Tuning the mean nearest-neighbour distance of WMoTe2S2 (single layer) by biaxial strain in its plane

This search finds the biaxial strain in its plane for which WMoTe2S2 (single layer) reaches a mean nearest-neighbour distance of 2.588 Å, with a tolerance of 0.001 Å. Runs use optB88-vdW in CP2K 2026.2. The answer must come from runs at 0, +1.2, +2.4 and +4.8 %, since these are the only settings that can be computed.

The first run, at 0 %, gives 2.566 Å.

The value is too low. Since stretching a crystal usually moves its atoms apart, the next run uses +2.4 %, which gives 2.580 Å.

The last two runs, joined by a straight line, meet the target at roughly +3.8 %. The next run is at +4.8 %: 2.587 Å.

That meets the target within the tolerance. The search stops here after three runs.